### The minimum direct gap of SnO2 (rutile) as a function of biaxial strain in the (001) plane

Problem: determine the biaxial strain in the (001) plane that gives SnO2 (rutile) a minimum direct gap of 1.534 eV ± 0.007 eV. Method: LAK, as run in VASP. The structures were not relaxed with the method used here but were obtained earlier with PBE. Calculations are available only at the following settings: 0, +0.5, +1 and +1.5 %.

A first calculation at 0 % gives 1.681 eV. An extreme setting was used first, and the value it produced is above the target. Because no setting lies further out, the search proceeds inward to +1 %, which gives 1.583 eV. From a linear estimate based on the last two runs, the target should be reached at roughly +1.50 %. The nearest available setting is +1.5 %, so the next run is made there. It gives 1.536 eV. This meets the target of 1.534 eV within the tolerance. The search is complete.